8 crystals of space group P3m1 are candidates. Target volume per atom: 17.01 Å³, within 0.60 Å³. Each is calculated in turn with LDA in VASP. The candidates, with mean atomic mass as already known:

```
candidate   mean atomic mass (u)
HfTeSe                    128.35
AlAsN2                     32.48
Zn2AsBr                    71.40
Si3Ge3C2                   40.77
Al3Ga3Sb5N                 76.08
Si3GeO8                    23.74
TaNbVC3                    60.14
TiSi3C4                    22.52
```

For crystals of space group P3m1, earlier results link a higher mean atomic mass mostly to a larger volume per atom, which guides the next choice.

The first candidate, Al3Ga3Sb5N, gives 25.43 Å³. This is too high, so a crystal with a lower mean atomic mass is taken next: AlAsN2, whose mean atomic mass is 32.48 u. It gives 13.28 Å³. Linear estimate from the last two results: mean atomic mass about 45.87 u. Closest remaining is Si3Ge3C2, at 40.77 u, giving 17.03 Å³. That meets the target. The search ends with this crystal after three runs.